I want the volume per atom of HfO2 (P4_2/nmc) to come to 10.6 Å³, within 0.1 Å³, and I search for the biaxial strain in the (110) plane that achieves this with MACE-MPA-0 calculations in MACE. Keep in mind that the calculations cover just -3, -2, -1 and 0 %. Values in between were not computed.

At 0 %, the first result is 11.3 Å³. With the value too high, I look at what we know: stretching a crystal usually gives it more volume. This points me to −1 %, and that run gives 11.1 Å³.

By a straight line through the two most recent points, the target lies at about −3.5 %. At −3 %, the closest setting I can use, I get 10.7 Å³. The result lies within the tolerance, so I am done after three runs.

For reference, I collect every run from the steps above in the following table, in the order in which they were made.

```
strain (%),volume per atom (Å³)
0,11.3
-1,11.1
-3,10.7
```